# Finding the share of Na replaced by Li that gives Na (bcc) a chosen density

For Na (bcc), the density should reach 0.902 g/cm³, within 0.020 g/cm³. The share of Na replaced by Li needed is found with r2SCAN in GPAW 26.7.0. Calculations are available only at 0, 37.5, 87.5 and 100 %.

At 87.5 %, the first run gives 0.640 g/cm³.

The result lies below the target, and one run cannot tell which way to move. Trying 0 % gives 1.012 g/cm³.

Through the last two results, a straight line meets the target at about 26 %, so the next run is at 37.5 %. It gives 0.893 g/cm³.

The search therefore ends, since the result is within the tolerance.